Calculations with G0W0@HSE06 in VASP were used to find the share of Al replaced by Ga at which MgAl2O4 (R3m) has a band gap of 7.94 eV, within 0.10 eV. The calculations used structures that had previously been relaxed with r2SCAN. Runs can be performed at 0, 25, 50, 75 and 100 %, and at no other setting.

At 50 %, the first calculation gave 6.42 eV. The value was too low, but one run cannot show the direction. We therefore ran a second calculation at 75 % and obtained 5.88 eV. The last change moved away from the target. We therefore turned to 0 %, on the other side, and obtained 7.91 eV. This lies within the tolerance of the target value. No further runs are needed.